### Finding the isotropic strain that gives TiO2 (rutile) a chosen shortest interatomic distance

At what isotropic strain does the shortest interatomic distance of TiO2 (rutile) reach 1.942 Å, within 0.002 Å? We answer this with calculations using PBEsol in the unnamed code. Only the following settings are available for runs: -3, -2.4, -1.8, -1.2, -0.6 and 0 %.

The run at −2.4 % comes first and gives 1.905 Å. Here stretching the lattice lengthens the bonds. With the value so far too low, that places the next run at −1.2 %, and the result there is 1.924 Å.

Drawing a straight line through the last two results, we expect the target near −0.06 %. We run at 0 %, the closest setting available, and obtain 1.942 Å. The value falls within the tolerance, so no further runs are needed. In all, the search took three runs.

For reference, all runs are collected in the following table in the order they were made.

```
strain (%)  shortest distance (Å)
−2.4                        1.905
−1.2                        1.924
0                           1.942
```